The task is to find, among 9 crystals that contain palladium, a crystal whose maximum atomic spin moment is 3.750 μB within 0.070 μB. We use PBE in GPAW and calculate one candidate after the other. Earlier calculations give the density of states near the Fermi level of each candidate, listed in the table below.

| candidate | structure | DOS within 0.2 eV of the Fermi level (states/eV per atom) |
|---|---|---|
| Co2Pd | C2/m | 1.1 |
| FeNiPdPt | Pmmm | 0.8 |
| Mn3NiPdPt | Pmm2 | 0.5 |
| MnFeNi3Pd3 | P4mm | 0.7 |
| CoNiPd | P-6m2 | 1.3 |
| Fe2PdPt | I4/mmm | 0.7 |
| Fe2Pd3Pt3 | P4mm | 1.0 |
| CoPd | R-3m | 1.1 |
| MnPd3 | I4/mmm | 0.9 |

For crystals that contain palladium, a higher density of states near the Fermi level mostly goes with a smaller maximum atomic spin moment, according to earlier results. This helps us decide which candidate to try.

Our first run is for FeNiPdPt, which gives 3.150 μB. We need a higher result, which points to a lower density of states near the Fermi level. MnFeNi3Pd3, with 0.7 states/eV per atom, gives 3.475 μB. The result is below the target. We therefore pick a crystal with a lower density of states near the Fermi level, Mn3NiPdPt (0.5 states/eV per atom), and get 3.788 μB. That is close enough to the target of 3.750 μB, so the search ends with this crystal after three runs.